# Finding the pressure that gives LiNbO3 (R-3c) a wanted lattice parameter c

The question is which pressure gives LiNbO3 (R-3c) a lattice parameter c of 13.46 Å, to within 0.03 Å, and it is answered by SevenNet-0+D3(BJ) calculations in SevenNet. Calculations are available only at 0, 4, 8 and 16 GPa, so the answer has to be chosen from among these settings.

A first calculation at 4 GPa yields 13.62 Å.

The result up to now is too high. It is known that pressure usually shortens the lattice parameters, so the setting should be changed in that sense, and we therefore try 8 GPa, obtaining 13.47 Å.

This meets the target of 13.46 Å within the tolerance, which ends the search.